**Locating a wanted longitudinal speed of sound among crystals of space group P4/mmm**

One candidate at a time, PET-OMat-S calculations in UPET 0.3.1 give the longitudinal speed of sound of 13 crystals of space group P4/mmm, with the aim of reaching 4.539 km/s within 0.100 km/s. The candidates are listed below together with their known mean atomic masses.

```
candidate   mean atomic mass (u)
TaAlRu2                      103
Sr2TiNbO6                     41
Ta5Mo3                       149
SnPbTeS                      121
Zn2In2Se3S                    79
HfTiC2                        63
GeSnS2                        64
Al7Cu2Ru5                     59
AlInPt5                      160
Co2Pd5Pt                     106
Cr5AlSi4                      40
NiPd2Sn                       98
MnSi2                         37
```

Since earlier results for crystals of space group P4/mmm show that those with a higher mean atomic mass mostly have a lower longitudinal speed of sound, the mean atomic mass of each candidate offered a guide to where its longitudinal speed of sound would lie.

MnSi2 is calculated first. Its longitudinal speed of sound is 7.732 km/s.

The result lies above the target. The next candidate therefore has a higher mean atomic mass: Ta5Mo3, at 149 u, which gives 4.458 km/s.

This is the crystal sought, since its result meets the target of 4.539 km/s.